PBE calculations in GPAW are used to find at which strain along [100] under uniaxial stress the mean nearest-neighbour distance of ScNbH2 (Pmmm) equals 1.948 Å, within 0.001 Å. Calculations can be carried out only at the following settings: 0, +0.8, +1.6 and +2.4 %.

The first run, at +1.6 %, gives 1.951 Å.

So far the result is too high, and stretching a crystal usually moves its atoms apart. This points to +0.8 % as the next setting, which yields 1.948 Å. Here the result falls within the tolerance, which concludes the search.